Among 11 crystals that contain strontium, one with a bulk modulus of 97 GPa to within 3 GPa was sought. Candidates were calculated one at a time with WC in SIESTA.

Each candidate's mean nearest-neighbour distance has been obtained in earlier calculations. The values are summarised in the following table.

| candidate | mean nearest-neighbour distance (Å) |
|---|---|
| BaSrPb2O6 (Fm-3m) | 2.33 |
| SrCaAsBr (P4/mmm) | 3.03 |
| Sr2AsBr (R-3m) | 3.11 |
| SrO (NiAs type) | 2.55 |
| SrCaPBr (P4/mmm) | 2.93 |
| SrSnPb2 (P4/mmm) | 3.48 |
| SrCaPI (P4/mmm) | 3.06 |
| SrSn2Pb (P4/mmm) | 3.45 |
| SrSe2 (I4/mcm) | 2.71 |
| Sr2TiO4 (I4/mmm) | 2.10 |
| Sr3PbO4 (Pm-3m) | 2.57 |

Since, for crystals that contain strontium, a larger mean nearest-neighbour distance has mostly been found together with a lower bulk modulus, this trend served as a guide for the choice.

The search opens with Sr2TiO4, whose bulk modulus comes out at 140 GPa.

As the value is above the target, Sr3PbO4 is chosen next for its larger mean nearest-neighbour distance of 2.57 Å, and it gives 98 GPa.

The search thus ends with this crystal, which meets the target within the tolerance.